### Locating the biaxial strain in the (0001) plane at which SiC (wurtzite) attains a given density

A series of EDIP calculations in LAMMPS was undertaken to establish the biaxial strain in the (0001) plane at which the density of SiC (wurtzite) lies within 0.010 g/cm³ of 3.134 g/cm³. Runs are possible at -1.5, 0, +1.5 and +3 % and at no other settings.

The initial run was made at 0 % and produced 3.208 g/cm³.

The value obtained so far is too high. Since stretching a crystal usually lowers its density, the next run was made at +3 %, which gives 3.075 g/cm³.

A straight line through the last two runs reaches the target at about +1.7 %. The nearest available setting is +1.5 %, which gave 3.139 g/cm³.

The tolerance is met, and the search is accordingly closed.